For V3Ge (Pm-3n), we looked for the strain along [001] under uniaxial stress at which the volume per atom was 13.575 Å³, give or take 0.004 Å³. We ran PBE in VASP 6.6.1 at one setting after another. We could only run calculations at -0.75, 0, +0.75 and +1.5 %, so we limited the search to these settings.

At 0 %, the first calculation gave 13.519 Å³. We were too low at this stage. Since stretching a crystal usually gives it more volume, we moved to +1.5 %, on the side that should correct this. That run gave 13.573 Å³. That was close enough, and the search ended here.